# Search among crystals of space group P4/nmm that contain fluorine for a crystal with a specified volume per atom

From 13 crystals of space group P4/nmm that contain fluorine, a crystal with a volume per atom of 23.650 Å³, within 0.500 Å³, was sought. Each candidate was calculated individually with PBEsol in GPAW 26.7.0. For all candidates, the mean atomic mass had been determined previously. The values are listed below.

| candidate | mean atomic mass (u) |
|---|---|
| BaMgAsF | 63.89 |
| SrCdBiF | 107.00 |
| In2SbF | 92.60 |
| YOF | 41.30 |
| SrCdAsF | 73.49 |
| SrCdSbF | 85.20 |
| CaHF | 20.03 |
| BaBrF | 78.74 |
| SnClF | 57.72 |
| In2BiF | 114.40 |
| In2PF | 69.90 |
| CaMnAsF | 47.23 |
| BaMnPF | 60.56 |

Candidates were selected using the trend found earlier for crystals of space group P4/nmm that contain fluorine: a higher mean atomic mass mostly came with a larger volume per atom. The initial candidate, SrCdAsF, gave a volume per atom of 20.497 Å³. As the last result was too low, the search moved to a higher mean atomic mass and took In2SbF (92.60 u), giving 23.805 Å³. This crystal met the requirement, and the search ended after two runs.